The biaxial strain in the (010) plane at which CoNiSi4 (C2/m) reaches a given density

The task is to find the biaxial strain in the (010) plane at which CoNiSi4 (C2/m) has a density of 5.353 g/cm³, within 0.020 g/cm³. The runs use LDA in CP2K 2026.2. The calculations can be done at -4.5, -3, -1.5 and 0 % and at no other setting.

Start at 0 %. Result: 5.165 g/cm³.

Because stretching a crystal usually lowers its density and the current value is too low, the next setting to try is -3 %. This yields 5.364 g/cm³.

That meets the tolerance, and the search stops after two runs.

For exactly 5.353 g/cm³, interpolation gives about -2.83 %.